### The band gap of crystals of space group Cm that contain phosphorus compared with a target value

We look for a crystal with a band gap of 1.47 eV, allowing 0.06 eV, among 12 crystals of space group Cm that contain phosphorus. One candidate at a time is calculated with WC in SIESTA 5.4.2.

Before the search begins, the mean atomic mass is already available for every candidate, as shown below.

<table>
<tr><th>candidate</th><th>mean atomic mass (u)</th></tr>
<tr><td>Ta4Nb2AsPC4</td><td>88.6</td></tr>
<tr><td>Al3Ga3As2P4</td><td>47.0</td></tr>
<tr><td>AlGa7As5P3</td><td>61.4</td></tr>
<tr><td>TaNbP2</td><td>84.0</td></tr>
<tr><td>GaIn5As5P</td><td>87.5</td></tr>
<tr><td>Al5SbAs3P</td><td>51.2</td></tr>
<tr><td>Ga2AsP</td><td>61.3</td></tr>
<tr><td>Al3Ga3As4P2</td><td>54.3</td></tr>
<tr><td>GaAlP2</td><td>39.7</td></tr>
<tr><td>Al2GaIn2P5</td><td>50.8</td></tr>
<tr><td>Al3Ga3AsP5</td><td>43.3</td></tr>
<tr><td>GaInSbP</td><td>84.3</td></tr>
</table>

For crystals of space group Cm that contain phosphorus, previous results suggest a simple guide: where the mean atomic mass is higher, the band gap is mostly smaller. The candidates are picked with this in mind. First calculated is Al5SbAs3P, and the result is 0.72 eV. The result falls short, and the next choice is GaAlP2, whose mean atomic mass of 39.7 u is lower. It yields 1.47 eV. This crystal is the one that was looked for, so the search ends here.